Goal: among 10 tantalum-doped crystals, find one with a change in volume per atom of -0.826 % within 0.050 %. The change in volume per atom is computed with PBEsol in GPAW 26.7.0 for one candidate after another.

From earlier calculations I already have the distance to the site's neighbours of every candidate. They are listed here.

```
candidate  crystal structure                      defect  mean distance to neighbours (Å)
W3MoO12                 P4mm  Ta-doped, cell of 32 atoms                            1.927
Zr3Hf               P6_3/mmc  Ta-doped, cell of 24 atoms                            3.111
ZrHf2TiO8                 Pm  Ta-doped, cell of 24 atoms                            2.068
HfNbC2                P4/mmm  Ta-doped, cell of 32 atoms                            2.226
ScFe2            cubic Laves  Ta-doped, cell of 24 atoms                            2.850
Ti2Al9W               P4/mmm  Ta-doped, cell of 24 atoms                            2.814
ZrHf                 WC type  Ta-doped, cell of 36 atoms                            3.112
ZrV2             cubic Laves  Ta-doped, cell of 24 atoms                            2.991
WC                   WC type  Ta-doped, cell of 36 atoms                            2.223
NbCo3             Cu3Au type  Ta-doped, cell of 32 atoms                            2.542
```

Earlier results for tantalum-doped crystals show that those with a larger distance to the site's neighbours mostly have a smaller change in volume per atom. This relation guides the choice among the candidates.

The first calculation, for Ta-doped ScFe2, gives a change in volume per atom of -0.534 %. Since the result is above the target, I picked a crystal with a larger distance to the site's neighbours: Ta-doped Zr3Hf, at 3.111 Å. It gives -0.840 %. That matches the target of -0.826 %, and the search ends after two runs.